The question was which of 16 crystals of three elements had an effective electron mass of 0.27 mₑ, within 0.02 mₑ. We calculated the effective electron mass one candidate at a time, with r2SCAN+D3(BJ) in GPAW 26.7.0. The table below gave the minimum direct gap for every candidate, taken from earlier calculations.

| candidate | structure | minimum direct gap (eV) |
|---|---|---|
| Al2AsP | R3m | 2.6 |
| BiSbTe3 | P2/m | 0.5 |
| In4SeS3 | P1 | 1.9 |
| MgZrO3 | P4mm | 3.2 |
| In5BiSe9 | Cm | 1.4 |
| Hg2TeO3 | Pma2 | 2.7 |
| GaInSe2 | R3m | 0.9 |
| Ga2TeS2 | I4_1md | 2.6 |
| AuBiF4 | Cmmm | 0.8 |
| Bi3SbTe6 | Pm | 0.6 |
| MgGeO3 | P4mm | 3.3 |
| Ga5InSe6 | Cm | 1.3 |
| Mg3H4O5 | P-3m1 | 5.0 |
| Al4PN3 | P-6m2 | 2.0 |
| Si2H2O3 | R-3 | 7.1 |
| WTeSe | P6_3mc | 1.4 |

Among crystals of three elements, earlier results showed a larger minimum direct gap mostly going with a larger effective electron mass, and that guided which candidate we picked.

First up was Mg3H4O5. Its effective electron mass was 0.46 mₑ. It was too high, so we went for a crystal with a smaller minimum direct gap. That was MgGeO3, at 3.3 eV, and it came out at 0.26 mₑ. So this crystal was the one, and the search ended.